## Setting the minimum direct gap of KZrCuS3 (Cmcm) by adjusting the biaxial strain in the (100) plane

This page records a search for the biaxial strain in the (100) plane at which the minimum direct gap of KZrCuS3 (Cmcm) comes to 0.607 eV, with a tolerance of 0.008 eV. All runs use TPSS in Quantum ESPRESSO. The crystal structures were relaxed beforehand with PBE. The runs are restricted to -1, 0, +1 and +2 %. No other settings can be used.

Starting at 0 %, the result is 0.705 eV. This is above the target. With only one point, the direction is not yet clear, so we try −1 % next, which gives 0.756 eV. A linear estimate from the last two runs gives about +1.9 %. The nearest setting we can use is +2 %, and it yields 0.603 eV. That is within the tolerance, and the search is complete.